The target is a mean nearest-neighbour distance of 2.15 Å, within 0.03 Å, among 11 crystals of space group P3m1. Calculations with MACE-MPA-0 in MACE were done for one candidate at a time.

The table below gives the mean atomic mass of every candidate, which was known beforehand.

| candidate | mean atomic mass (u) |
|---|---|
| CaZnCd2O4 | 49.3 |
| NiPtAsI | 113.9 |
| Zn2CuO3 | 40.4 |
| Cd2TeSe | 107.8 |
| GaIn5As5P | 87.5 |
| GaIn2Sb2As | 103.0 |
| AlB2Sb2As | 61.2 |
| AlGa2AsP2 | 50.5 |
| HfTi2SnO8 | 43.4 |
| NbMo7N8 | 54.8 |
| HgPbS2 | 118.0 |

For crystals of space group P3m1, earlier results suggest that a higher mean atomic mass usually goes with a larger mean nearest-neighbour distance. This trend helped to decide which candidate to try next.

I began with GaIn2Sb2As, which gives 2.70 Å.

The value is above the target, so the next candidate has a lower mean atomic mass. This is CaZnCd2O4 (49.3 u), which gives 2.14 Å.

As this falls within the tolerance, this crystal is the one sought, and no further crystals were examined.